A search of films that contain sodium by band gap

There are 12 films that contain sodium to choose from. The target is a band gap of 5.149 eV, with a tolerance of 0.200 eV. The candidates are calculated one after another with r2SCAN in GPAW. For each candidate, the mean nearest-neighbour distance is already known from earlier work. The table shows these values.

```
candidate      crystal structure    film  mean nearest-neighbour distance (Å)
NaAlGe(100)               P4/nmm   6.2 Å                                2.735
Na4SeS(101)               P4/mmm  15.3 Å                                2.845
Na2S(111)           antifluorite  15.1 Å                                2.810
Na2TeO3(100)                Pma2  10.6 Å                                2.033
NaBiF4(11-20)               R-3m   4.0 Å                                2.191
CsNa2Bi(110)             Heusler  11.5 Å                                3.344
NaBF4(001)                  Cmcm   3.4 Å                                1.565
Na3Sb(0001)             P6_3/mmc  14.3 Å                                3.098
NaBr(110)              rock salt   8.4 Å                                2.874
Na3Bi(0001)             P6_3/mmc  19.2 Å                                3.157
NaAlSi(100)               P4/nmm   8.2 Å                                2.695
NaBi(110)                 P4/mmm   4.8 Å                                3.214
```

The choice of candidate follows earlier results. For films that contain sodium, the band gap mostly falls as the mean nearest-neighbour distance rises.

For the first run, I chose NaBF4(001). Its calculated band gap is 8.506 eV. This is too high. The next choice is NaBiF4(11-20), which has a larger mean nearest-neighbour distance of 2.191 Å. Its result is 5.038 eV. The target of 5.149 eV is met within the tolerance. The search over crystals took two runs.